One candidate at a time, MACE-MPA-0 calculations in MACE give the formation energy of 12 crystals of space group C2/c, until one reaches -2.83 eV/atom within 0.10 eV/atom.

Earlier calculations give the mean nearest-neighbour distance of each candidate:

| candidate | mean nearest-neighbour distance (Å) |
|---|---|
| Li2ZrO3 | 2.108 |
| YSc2In2N5 | 2.279 |
| Cu2PbO2 | 1.956 |
| Pb3TeSe2 | 3.124 |
| NaAlSi2O6 | 1.732 |
| Al2AuBi2 | 2.737 |
| TaP4 | 2.261 |
| LiNbO3 | 1.951 |
| NaGaSi2O6 | 1.741 |
| Na2TiO3 | 2.094 |
| Li2PdO2 | 2.003 |
| AuO | 2.037 |

Previous work on crystals of space group C2/c shows that their mean nearest-neighbour distances and formation energies mostly increase together, which guides the selection.

First comes Cu2PbO2, whose formation energy is -0.80 eV/atom.

Too high. The next candidate should have a smaller mean nearest-neighbour distance, so we take NaGaSi2O6 (1.741 Å). Its result is -2.60 eV/atom.

The result is above the target. We turn to NaAlSi2O6, whose mean nearest-neighbour distance is smaller at 1.732 Å, and obtain -2.90 eV/atom.

This result lies within the tolerance, which identifies the crystal being searched for.